**Selection of a crystal with a given density from crystals of space group P4mm**

Sought is a crystal among 12 crystals of space group P4mm whose density is 7.726 g/cm³ (within 0.200 g/cm³). Candidates are calculated one after the other with PBE, using GPAW. The table below gives the known mean atomic mass of every candidate.

```
candidate	mean atomic mass (u)
NaNbAl2O6	26.59
TiTaCoRu	97.20
Na2Al2SiPb	55.87
TiMoGe2	72.27
MnCr3GaIn	65.91
Cs2Li2Br3Cl	69.36
LaB5P	31.99
Sn3Sb5	120.62
Pd3PtSi4	78.34
WMoSi2Ge2	80.20
ZnFeNiSn	74.66
Al2CoRu	53.49
```

For crystals of space group P4mm, earlier results indicate that the density is mostly higher when the mean atomic mass is higher. This trend was applied when selecting candidates.

First, Cs2Li2Br3Cl is tried, giving 3.436 g/cm³. The value lies below the target, and a candidate with a higher mean atomic mass is taken: TiTaCoRu (97.20 u), which gives 10.991 g/cm³. Following a straight line through the last two results, a mean atomic mass of about 85.17 u should fit. WMoSi2Ge2, with 80.20 u, is the nearest remaining and gives 9.177 g/cm³. Since the value is too high, a lower mean atomic mass is looked for. TiMoGe2 (72.27 u) is chosen and gives 7.621 g/cm³. With this, the sought crystal is found, and no further candidates were calculated.